The target is a minimum direct gap of 0.937 eV for Si7Ge3 (Imm2), with a tolerance of 0.020 eV. The setting varied is the biaxial strain in the (001) plane. Each run uses r2SCAN in VASP 6.6.1. Runs were possible only at the settings -1.5, 0, +1.5 and +3 %.

At 0 %, the calculation yields 1.052 eV.
This is too high. One run does not show which direction to go, so a second run is made at +3 %. It gives 0.700 eV.
The last two runs suggest, on a straight line, a setting of about +1.0 %. The closest available choice is +1.5 %, which gives 0.932 eV.
This is close enough to the target value of 0.937 eV. The search therefore ends.